To find the biaxial strain in the (010) plane at which Si6Ge3Sn3N16 (P1) has a minimum direct gap of 3.29 eV (within 0.01 eV), I ran a series of r2SCAN calculations in VASP. No settings other than -2.25, -1.5, -0.75 and 0 % can be used for the runs.

At 0 %, the calculation gives 3.17 eV. Since the starting point was an extreme setting and the result was too low, the search can only move in one direction. The next candidate is -1.5 %, and it yields 3.27 eV. The direction was correct but the step too short, so I went on to -2.25 %, which gave 3.29 eV. That is close enough to the target of 3.29 eV, and the search concludes after three runs.